# The biaxial strain in the (010) plane at which Al4GaSb5 (Imm2) reaches the volume per atom I was after

My question here is simple: what biaxial strain in the (010) plane brings the volume per atom of Al4GaSb5 (Imm2) to 28.631 Å³, give or take 0.040 Å³? To find out, I ran PBEsol calculations in VASP 6.6.1. The settings available to me were limited to -2.25, -1.5, -0.75 and 0 %.

My first run, at 0 %, gives 29.194 Å³. So far the value was too high. It is well established that stretching a crystal usually gives it more volume, so the next setting to try was -1.5 %, and it gave 28.617 Å³. This is within the tolerance, so the search is over.